Using PBE in VASP, I compute the maximum gap near the Fermi level of one candidate after another among 12 point defects in crystals that contain hafnium until one is at 0.98 eV to within 0.10 eV. I collected the change in volume per atom of the candidates from earlier calculations:

```
candidate   crystal structure                      defect  change in volume (%)
HfSn3O8                  P2/m                     12.5% N                  1.86
BaSrZrHfO6                I-4  Sb-doped, cell of 40 atoms                  0.46
HfTiPb2O6                Amm2  Zr-doped, cell of 40 atoms                  0.49
MgHfN2                  I-42d  Al-doped, cell of 32 atoms                 -1.83
Li2HfWO6                   R3  Nb-doped, cell of 40 atoms                 -0.34
HfSiGe2O8                Pmmm  Ga-doped, cell of 36 atoms                  0.85
ZrHfO4                  P-4m2                     12.5% Y                  0.96
Zr2HfTiO8               P-42m                     12.5% N                  2.32
Zr3HfO8                 P-42m  Ti-doped, cell of 24 atoms                 -2.40
Hf3Ge3N8                   R3   S-doped, cell of 28 atoms                  4.95
HfZn2SnO6                  R3                    12.5% Ag                  1.23
HfTiSi2C4                P3m1  In-doped, cell of 32 atoms                  3.02
```

Previous results for point defects in crystals that contain hafnium link a larger change in volume per atom with a smaller maximum gap near the Fermi level in most cases, and I choose the next candidate with that in mind.

For Nb-doped Li2HfWO6, the first candidate, the result is 2.72 eV.

The result is above the target, so I picked In-doped HfTiSi2C4, with a larger change in volume per atom of 3.02 %. Result: 0.74 eV.

A straight line through the last two results puts the target at a change in volume per atom of about 2.61 %. Among those left, Zr2HfTiO8 with 12.5% N comes nearest (2.32 %), and it gives 1.37 eV.

I am closing this search without a match. Going by the results so far and the rule I used to pick candidates, the crystal I want should have a change in volume per atom between 2.32 % and 3.02 %, but none of the untried candidates falls in that range. The closest I got, after three runs, was 0.74 eV, for In-doped HfTiSi2C4.